Band gap among crystals of space group Pm

Which of 8 crystals of space group Pm has a band gap of 0.793 eV, within a tolerance of 0.040 eV? To answer this, the band gap is computed for each candidate in turn with r2SCAN+rVV10 in VASP. Structural relaxation preceded these calculations and was performed with rev-vdW-DF2. The candidates and their known values of the mean atomic mass are presented in the following table.

<table>
<tr><th>candidate</th><th>mean atomic mass (u)</th></tr>
<tr><td>Re2W2Te5S3</td><td>122.86</td></tr>
<tr><td>Mo4Te5SeS2</td><td>97.07</td></tr>
<tr><td>AlB5Sb6</td><td>67.63</td></tr>
<tr><td>Re4Te5SeS2</td><td>127.16</td></tr>
<tr><td>Ge3SnS4</td><td>58.10</td></tr>
<tr><td>AlB5P6</td><td>22.24</td></tr>
<tr><td>AlB5N6</td><td>13.76</td></tr>
<tr><td>AlB5As6</td><td>44.21</td></tr>
</table>

The choice of candidates rests on earlier findings for crystals of space group Pm, according to which their mean atomic masses and band gaps mostly vary in opposite directions.

The initial candidate, AlB5N6, gives a value of 2.513 eV. This result is too high, so a crystal with a higher mean atomic mass is taken next: Mo4Te5SeS2, whose mean atomic mass is 97.07 u. It gives 0.646 eV. Since the value falls short of the target, the search turns to a crystal with a lower mean atomic mass, namely AlB5Sb6 (67.63 u). The result is 0.149 eV. The calculation for AlB5Sb6 departs from the target rather than approaching it. This indicates that other factors besides the mean atomic mass play a part. The search goes on. As the result is too low, AlB5As6 is chosen next, its mean atomic mass of 44.21 u being lower. It produces 0.765 eV. The result matches the target of 0.793 eV, so this crystal is the one sought, found after four runs.